At what strain along [010] under uniaxial stress does the transverse strain of Sn2OF5 (C2/m) reach 0.6 %, to within 0.1 %? We answer this with PBEsol calculations in VASP. Since calculations could be done at -2.4, -1.2, +1.2 and +2.4 % only, the question must be answered among these values.

The first run, at +2.4 %, gives -0.5 %. At present the result is too low. We know that a crystal that is stretched in one direction usually shrinks across it, and this points towards -1.2 %. That setting gives 0.3 %. The linear estimate from the last two runs is about -2.5 %. The nearest setting we can use is -2.4 %, giving 0.6 %. The result is therefore acceptable and no further runs are needed.